The question was which of 14 crystals of space group C2/m came to a mean nearest-neighbour distance of 2.96 Å, within 0.03 Å. Candidates were calculated one after the other with PBEsol in VASP. Known beforehand, the mean atomic mass of each candidate is listed below.

\begin{tabular}{lr}
\hline
candidate & mean atomic mass (u) \\
\hline
NiCu6 & 62.9 \\
ZrHfTi2N4 & 52.7 \\
Sc3In2N5 & 43.5 \\
SrTaNO2 & 62.9 \\
Zn13Fe & 64.7 \\
CsNdNi4As4 & 81.2 \\
Fe5Co2 & 56.7 \\
BaHgPb & 181.7 \\
Al4Pt3 & 99.0 \\
AlCo2Ni & 50.9 \\
FeAu3 & 161.7 \\
GaSbO4 & 42.6 \\
NiIr7 & 175.5 \\
SnPb4Te2S3 & 129.9 \\
\hline
\end{tabular}

Earlier results for crystals of space group C2/m showed that those with a higher mean atomic mass mostly had a larger mean nearest-neighbour distance. This guided the choice of candidates. Started with NiCu6, which gave 2.49 Å. Too low, so a crystal with a higher mean atomic mass was taken next: SnPb4Te2S3 (mean atomic mass 129.9 u). It gave 2.96 Å. Its result lay within the tolerance, so this was the crystal looked for. The search ended after two runs.